Using MACE with MACE-MPA-0, we search for the biaxial strain in the (110) plane that brings the mean nearest-neighbour distance of LaIrSi3 (I4mm) to 2.5292 Å within 0.0010 Å. The accessible settings are restricted to -2.25, -1.5, -0.75 and 0 %.

At 0 %, the initial calculation yields 2.5448 Å. The value obtained so far is too high. It is known that stretching a crystal usually moves its atoms apart, so the search moves to −0.75 % and obtains 2.5365 Å.

From a straight line through the last two runs, the target lies near −1.41 %. Running at the nearest setting, −1.5 %, yields 2.5289 Å. After three runs, −1.5 % satisfies the target with a value of 2.5289 Å.